# Finding the pressure at which BN (R3m) reaches a target energy of the first bright exciton

To find out at which pressure the energy of the first bright exciton of BN (R3m) equals 5.333 eV to within 0.007 eV, a series of HSE06+BSE calculations was run in VASP. All calculations were done on structures that had previously been relaxed with r2SCAN+rVV10. Only the settings 0, 1.5, 3 and 4.5 GPa were available for the runs.

I started with a run at 0 GPa, which gives 5.194 eV.

A value below the target was obtained in the first run, which used a setting at one end of the range. The search is therefore continued on the one remaining side, with 3 GPa. The result is 5.292 eV.

A linear estimate from the last two runs puts the target near 4.3 GPa, so I chose the nearest available setting, 4.5 GPa, where the result is 5.334 eV.

As this falls within the allowed deviation from 5.333 eV, the search stopped here, having taken three runs in total.